# Finding the biaxial strain in the (110) plane at which AlPt3 (Cu3Au type) has a given volume per atom

Exercise: at which biaxial strain in the (110) plane does the volume per atom of AlPt3 (Cu3Au type) reach 15.15 Å³, within 0.03 Å³? We answer this with calculations using vdW-DF3-opt2 in Quantum ESPRESSO. Calculations are available only at -1.6, -0.8, 0, +0.8 and +1.6 %.

The first run is at -1.6 %. It gives 14.60 Å³. We have a value that is too low. It is known that stretching a crystal usually gives it more volume. This points to 0 % as the next setting. That run gives 14.84 Å³. The last two runs define a straight line. On it, the target lies at roughly +2.07 %. The closest setting we can use is +1.6 %, which gives 15.13 Å³. That is within the tolerance, and no further run is needed.

All runs so far are collected in the following table, in order.

<table>
<tr><th>strain (%)</th><th>volume per atom (Å³)</th></tr>
<tr><td>-1.6</td><td>14.60</td></tr>
<tr><td>0</td><td>14.84</td></tr>
<tr><td>1.6</td><td>15.13</td></tr>
</table>